This brief seeks the share of S replaced by Se that brings the band gap of NaInS2 (R-3m) to 2.8 eV within 0.1 eV, using HSE06@PBE in GPAW. All structures were relaxed with PBEsol before these calculations. The choice of setting is confined to 0, 25, 75 and 100 %.

At 100 %, the first result is 1.8 eV. An extreme setting was tried first and gave too low a value. The remaining options all lie on one side, so 75 % comes next: 1.9 eV. The direction is right, the step too small. A run further on, at 25 %, yields 2.3 eV. Not yet far enough, so the search continues to 0 %, which gives 2.8 eV. That is close enough to 2.8 eV, and the search finishes here.